# Searching films that contain tin for a target surface energy

Here we go through 10 films that contain tin, calculating the surface energy of one at a time with MACE-MPA-0 in MACE, until one reaches 0.61 J/m² within 0.02 J/m².

Here are the mean nearest-neighbour distances of the candidates, from calculations done before.

| candidate | crystal structure | film | mean nearest-neighbour distance (Å) |
|---|---|---|---|
| Ni6Cu2AuSn3(10-10) | P-3m1 | 10.9 Å | 2.52 |
| Ag3SnP7(010) | P2_1/m | 16.5 Å | 2.30 |
| Ba2Sn3O8(110) | C2/m | 11.4 Å | 2.15 |
| GeSn2Pb3(010) | Imm2 | 13.9 Å | 2.82 |
| Ni3Sn4(001) | C2/m | 5.1 Å | 2.57 |
| CdSnTe2(11-20) | R-3m | 4.5 Å | 2.89 |
| NiCuAgSn(100) | Pmn2_1 | 4.5 Å | 2.61 |
| SnS(110) | Pnma | 3.8 Å | 2.56 |
| PbSnS2(110) | Pmc2_1 | 14.8 Å | 2.65 |
| CuAu5Sn6(100) | C2/m | 6.6 Å | 2.79 |

Earlier results for films that contain tin show that those with a larger mean nearest-neighbour distance mostly have a lower surface energy. This guides the choice of candidates. For GeSn2Pb3(010), the first candidate, the surface energy is 0.39 J/m². We need a higher value, so we choose PbSnS2(110) with its smaller mean nearest-neighbour distance of 2.65 Å. It gives 0.21 J/m². With PbSnS2(110), we moved away from the target, which the rule of thumb did not predict. The mean nearest-neighbour distance alone does not decide the outcome. The search continues. Since the value is too low, we move to Ag3SnP7(010), which has a smaller mean nearest-neighbour distance (2.30 Å). The result is 0.62 J/m². So this is the crystal that matches the target of 0.61 J/m², and the search ends.